# A crystal with a set minimum direct gap among crystals of four elements

Search over 16 crystals of four elements. Target minimum direct gap: 3.444 eV within 0.200 eV. Each candidate is a separate G0W0@HSE06 calculation in VASP. The crystal structures were relaxed beforehand with r2SCAN.

Each candidate's mean atomic mass is known in advance:

```
candidate           mean atomic mass (u)
ZnAg2SnS4 (Ama2)                   66.01
ZrSnPb2O6 (P4/mmm)                 72.03
HfZnGa2N4 (I-42m)                  54.92
InCu2BS4 (I-4)                     47.62
AlInSbAs (P3m1)                    84.62
AlCdAsSe (R3m)                     73.32
ZrHf2GeO8 (C2/m)                   54.07
Cs2BiSbO4 (C2)                     82.57
MgSnPbS3 (P3m1)                    74.40
Ga2InAs2P (Imm2)                   72.51
Sc2AlGaN4 (I-4)                    30.33
CdAg2SnS4 (Ama2)                   71.89
K2BiSbO4 (C2)                      59.12
Zr2SiGeO8 (I-4m2)                  34.26
ZrHf2TiO8 (C2/m)                   52.01
Ba2LaTaO6 (C2/m)                   69.05
```

The search relies on earlier results for crystals of four elements. In these, the minimum direct gap is mostly smaller where the mean atomic mass is higher. Candidate 1 is CdAg2SnS4. The calculated minimum direct gap is 1.175 eV. The value is too low, so the search moves to a lower mean atomic mass. ZrHf2TiO8 has 52.01 u, and its result is 4.641 eV. Linear estimate: mean atomic mass about 58.88 u. Closest left: K2BiSbO4, at 59.12 u. Value: 3.422 eV. This crystal fits. The search is complete after three runs.